Screening crystals that contain zinc for a target shear modulus

We search 15 crystals that contain zinc for a crystal whose shear modulus is 23 GPa to within 1 GPa. Each candidate is calculated separately with Stillinger-Weber, using LAMMPS 22 Jul 2025.

Earlier calculations provide the mean nearest-neighbour distance of all candidates, listed here.

```
candidate,mean nearest-neighbour distance (Å)
Zn2Cd2SeS3 (Pm),2.420
Zn2SeS (R3m),2.383
Zn5Se2S3 (I-4m2),2.381
Zn5Te3Se2 (Cm),2.518
Zn2Cd5Se6S (R3m),2.525
Zn5CdTe3S3 (P3m1),2.464
Zn5Hg2Te6Se (Imm2),2.618
ZnCd3TeS3 (R3m),2.489
Zn2Cd2TeSe2S (P2),2.493
Zn4Cd3Se3S4 (R3m),2.425
ZnHgSe2 (Pna2_1),2.503
Zn6Te5S (Cm),2.544
ZnSe (wurtzite),2.455
Zn4TeSe3 (Cm),2.481
Zn3Hg5Se4S4 (Cm),2.486
```

Earlier results for crystals that contain zinc show that those with a larger mean nearest-neighbour distance mostly have a lower shear modulus, and we use this to guide the choice.

1. Starting with ZnSe, we obtain 27 GPa.
2. This is too high, so we move to a crystal with a larger mean nearest-neighbour distance: ZnHgSe2, with 2.503 Å. It gives 23 GPa.

This crystal meets the target within the tolerance, and no further candidates need to be checked.